### Screening crystals that contain potassium for a chosen band gap

Question: which of the 10 crystals that contain potassium has a band gap of 2.7 eV, within 0.1 eV? I calculate the band gap with PBEsol in CP2K 2026.2, one candidate at a time.

Table of formation energy for the candidates, taken from earlier calculations:

| candidate | structure | formation energy (eV/atom) |
|---|---|---|
| KCdSb | P4/nmm | -0.3822 |
| K6SiTe | Pmmm | -0.1850 |
| KHgSe | C2/m | -0.6747 |
| KCSN | Pbcm | -0.4215 |
| KLaSn2O6 | Pmm2 | -2.0186 |
| KHgTe | C2/m | -0.5898 |
| KPH2SeO3 | Cm | -1.5305 |
| K2H4BrCl5O2 | P1 | -1.1299 |
| KLiTaNbO6 | R3 | -2.6847 |
| K3SbO3 | I-43m | -1.4613 |

My choice follows earlier results for crystals that contain potassium, in which a higher formation energy mostly came with a smaller band gap.

I start with KHgTe: 0.4 eV.

The result is too low. Next is KLaSn2O6, with a formation energy of -2.0186 eV/atom, which is lower. It gives 0.9 eV.

Too low. I switch to a lower formation energy, choosing KLiTaNbO6 at -2.6847 eV/atom: 2.8 eV.

That is within tolerance: KLiTaNbO6 gives 2.8 eV. Total: three runs.